The task is to find the uniaxial strain along x that brings the energy above the undeformed crystal of GaCuSe2 (chalcopyrite) to 1.5 meV/atom, within 0.3 meV/atom. Each run uses PBEsol in the unnamed plane-wave code. Runs are possible at -3, -2.25, -1.5 and -0.75 % only.

At -2.25 %, the first calculation gives 3.3 meV/atom. So far the result is too high, and the energy rises as the crystal is deformed further. The next run therefore uses -0.75 % and yields 0.4 meV/atom. The target lies between the results at -2.25 % and -0.75 %, so the next run uses -1.5 %, which lies between them. It gives 1.5 meV/atom. The value falls within the tolerance of the target, which ends the search.